Runs with PBE in GPAW 26.7.0 are used to pin down the strain along a shortest lattice vector under uniaxial stress at which the film height of Bi2Te2S (single layer) equals 6.985 Å, to within 0.005 Å. Only 0, +1.2, +2.4 and +3.6 % are on offer as run settings.

We begin at 0 %, which gives 7.089 Å. Value too high on the first run, at the limit of the range. With only one side left to try, +2.4 % is the obvious next step. It returns 7.020 Å.

On a straight line through the last two results, the target would lie at about +3.6 %. The nearest setting to hand is +3.6 %. It gives 6.986 Å. That is near enough to 6.985 Å. Search finished after three runs.